Crystals that contain zirconium screened for maximum zone-centre phonon frequency without LO shift

Among 12 crystals that contain zirconium, I searched for one with a maximum zone-centre phonon frequency without LO shift of 677 cm⁻¹, within 20 cm⁻¹. The calculations used MACE-MPA-0 in MACE, one candidate per run.

I looked up the mean nearest-neighbour distance for each candidate in earlier calculations. The table below lists them.

```
candidate    structure  mean nearest-neighbour distance (Å)
ZrTi3Si2Ge2         Pm                                2.555
BaZrHfPbO6        Pmmm                                2.269
Zr4HfN5           I4/m                                2.270
ZrCoSi2Ge2         R3m                                2.414
ZrRuPb2O6        Fm-3m                                2.188
Zr2HfMoS8         C2/m                                2.505
ZrNbSi2         Pmc2_1                                2.546
Ba3ZrPb2O9      P4/mmm                                2.324
Zr2Ta3C2N3        I4mm                                2.210
Zr3HfCr2N6       P-3m1                                2.211
ZrGa2PbO6          R32                                2.048
BaZrSe3       P6_3/mmc                                2.892
```

Earlier results tell us something about crystals that contain zirconium. When the mean nearest-neighbour distance is larger, the maximum zone-centre phonon frequency without LO shift is mostly lower. I relied on that.

Zr2HfMoS8 came first. Its maximum zone-centre phonon frequency without LO shift is 318 cm⁻¹.

This falls short. ZrGa2PbO6 has a smaller mean nearest-neighbour distance, 2.048 Å, so I tried it next. It gives 674 cm⁻¹.

That matches the target of 677 cm⁻¹. The search ends with this crystal, after two runs.